## Dependence of the minimum direct gap of MgS (wurtzite) on thickness of a film with (11-20) faces

The search determines the thickness of a film with (11-20) faces at which the minimum direct gap of MgS (wurtzite) reaches 4.126 eV to within 0.001 eV, using r2SCAN calculations in VASP. Values exist only at 6, 10.1, 14.1 and 18.1 Å, with no intermediate settings.

At 10.1 Å the result is 4.074 eV.

As the value is too low and the trend unknown, a second run at 18.1 Å yields 4.126 eV.

The target of 4.126 eV is thus met within the tolerance.